Search over strain along [001] under uniaxial stress for the target volume per atom of Cs2HgGeCl6 (Amm2)

Runs with PET-OMAD-S in UPET determine at which strain along [001] under uniaxial stress the volume per atom of Cs2HgGeCl6 (Amm2) equals 29.291 Å³, within 0.020 Å³. For this question, the workflow performs runs at -0.75, 0, +0.75 and +1.5 % and at no intermediate setting.

The first run, at 0 %, gives 29.252 Å³. The value so far is too low. Since stretching a crystal usually gives it more volume, the search moves to +1.5 %, which gives 29.446 Å³. The next run goes to +0.75 %, inside the interval from 0 % to +1.5 % that contains the target. It returns 29.350 Å³. Both neighbouring settings, 0 % and +0.75 %, miss the tolerance, although their results lie on either side of the target of 29.291 Å³. Of the two, 0 % is closer, with 29.252 Å³. A linear estimate puts the target at about +0.30 %.